**A wanted mean nearest-neighbour distance for NbP (I4_1md): finding the right pressure**

In this example, the pressure is sought at which the mean nearest-neighbour distance of NbP (I4_1md) reaches 2.524 Å, within 0.001 Å. The question is answered by calculations with PBE in CP2K 2026.2. The choice of settings is limited, since a run can be set up only at 0, 2, 4 and 6 GPa.

First, the calculation is run at 0 GPa, giving 2.550 Å. So far the result is too high. It is known that pressure usually brings the atoms closer together. Accordingly, 4 GPa is tried next, and 2.532 Å is obtained.

A linear estimate from the last two runs puts the target at about 5.8 GPa. Since the nearest setting that can be used is 6 GPa, the next run is made there. It gives 2.524 Å. The required accuracy has been reached, and the search is finished with three runs.

The table below summarises the runs described above, listed in the order in which they were performed.

```
pressure (GPa),mean nearest-neighbour distance (Å)
0,2.550
4,2.532
6,2.524
```